The mean nearest-neighbour distance of MgB2 (P6/mmm) should come to 1.9634 Å (tolerance 0.0030 Å). The pressure is varied, and each setting is calculated with LDA in VASP 6.6.1. The available settings are 0, 5, 10 and 20 GPa, and no others can be run.

Run 1, at 20 GPa, yields 1.9283 Å.

So far the value is too low. Known from physics: pressure usually brings the atoms closer together. Next run uses 10 GPa and gives 1.9563 Å.

Continuing past the last setting, 5 GPa is tried and yields 1.9725 Å.

Result: no setting found. The target, 1.9634 Å, lies between what 5 GPa and 10 GPa give. These two are neighbours and both fall outside the tolerance. Of the two, 10 GPa is closer, at 1.9563 Å. A linear estimate places the target near 7.8 GPa.